## Adjusting number of layers to reach a target minimum direct gap in WTe2 (P6_3/mmc)

At which number of layers does WTe2 (P6_3/mmc) have a minimum direct gap of 1.15 eV, to within 0.01 eV? Calculations with r2SCAN in VASP are used to answer this. The crystal structures used here had been relaxed beforehand with rev-vdW-DF2. The available settings are 1, 2, 3 and 4 layers, and runs at settings in between are not possible.

Starting at 1 layer, the calculation gives 1.23 eV.

Starting from an end setting gave a result that is too high. The search therefore proceeds in the one direction left open, to 3 layers, where the result is 1.15 eV. Here the result falls within the tolerance around the target 1.15 eV, and the search ends.